# Bi (R-3m): choice of share of Bi replaced by Sb for a target lattice parameter a

PBEsol calculations in the unnamed plane-wave code are used to find the share of Bi replaced by Sb that gives Bi (R-3m) a lattice parameter a of 4.525 Å. A result within 0.009 Å counts as a match. Only 0, 12.5, 50, 87.5 and 100 % can be used as settings.

At 100 %, the first result is 4.319 Å. The search began at the end of the range. That first value was too low. So the remaining settings all lie on one side. Next comes 50 %, which gives 4.426 Å. A linear estimate from the last two runs puts the target near 4 %. The run is made at 0 %, the closest available setting. The result is 4.519 Å. This lies close enough to the target of 4.525 Å. The search stops after three runs.

Runs, in the order performed:

<table>
<tr><th>share replaced (%)</th><th>a (Å)</th></tr>
<tr><td>100</td><td>4.319</td></tr>
<tr><td>50</td><td>4.426</td></tr>
<tr><td>0</td><td>4.519</td></tr>
</table>